Choosing the biaxial strain in the (100) plane for a set strain normal to the plane in Sc4GaN5 (C2/m)

The task is to find the biaxial strain in the (100) plane at which Sc4GaN5 (C2/m) has a strain normal to the plane of 0.6 %, within 0.1 %. The calculations use PBE in VASP. The available settings are limited to -2, -1, +1 and +2 %.

A first calculation at +1 % yields -0.6 %. So far the value is too low. It is known that a crystal that is stretched in a plane usually gets thinner across it. This points to -1 % as the next setting. The result is 0.6 %. This is within the tolerance. The search ends.